## Finding a crystal with a chosen maximum zone-centre phonon frequency without LO shift among crystals of space group Cm

In this example we had 13 crystals of space group Cm and wanted to find one with a maximum zone-centre phonon frequency without LO shift of 468 cm⁻¹, within 20 cm⁻¹. We calculated the maximum zone-centre phonon frequency without LO shift with PET-MAD-S 1.6 in UPET, one candidate at a time. Before starting, we collected the bulk modulus of every candidate from earlier calculations, as shown in the following table.

\begin{tabular}{lr}
\hline
candidate & bulk modulus (GPa) \\
\hline
TaNbP2 & 169.88 \\
Ta2V3CN4 & 298.47 \\
Zr3HfTiN5 & 213.40 \\
Al2Ga5InAs8 & 64.06 \\
Sn4TeSe2S5 & 42.15 \\
Pt2TeSe2S & 38.91 \\
ZnGaAgSe3 & 55.37 \\
ZnCd2Te3 & 40.36 \\
Si3GeC2 & 151.31 \\
Mg2Zn3Te4S & 45.38 \\
CaMg2CdS4 & 53.11 \\
Nb6AsP5 & 167.38 \\
VW2CN2 & 303.89 \\
\hline
\end{tabular}

From earlier results we knew that, for crystals of space group Cm, the maximum zone-centre phonon frequency without LO shift mostly rose with the bulk modulus. So when we needed a higher maximum zone-centre phonon frequency without LO shift, we looked at candidates with a higher bulk modulus. The search started with Nb6AsP5. The calculation gave 376 cm⁻¹. Since the value was too low, the next candidate needed a higher bulk modulus. We took Zr3HfTiN5 (213.40 GPa), which gave 535 cm⁻¹. The last two results defined a straight line, which met the target at a bulk modulus of about 194.01 GPa. We chose TaNbP2 (169.88 GPa) as the closest match and obtained 456 cm⁻¹. That was close enough, and we had found the crystal we were after.